AlAgS2 (P3m1): adjusting biaxial strain in the (10-10) plane to reach a set band gap

The question was at which biaxial strain in the (10-10) plane the band gap of AlAgS2 (P3m1) reaches 2.197 eV, within 0.005 eV. We answered it with SCAN+rVV10 calculations in VASP 6.6.1. Only the settings -1, -0.5, 0, +0.5 and +1 % were available for the runs.

We started at 0 %, which gave 2.314 eV. The value was above the target. Since the direction was not yet known, we tried +0.5 % next and got 2.211 eV. The step had been in the right direction but too small. A run further on, at +1 %, gave 2.187 eV. Neither +0.5 % nor +1 % gave a result within the tolerance, although 2.197 eV lay between their results and no setting exists between them. The nearer one was +1 %, at 2.187 eV. Interpolating linearly gave roughly +0.79 % for the target.

The table below lists every run in the order it was carried out.

| strain (%) | band gap (eV) |
|---|---|
| 0 | 2.314 |
| 0.5 | 2.211 |
| 1 | 2.187 |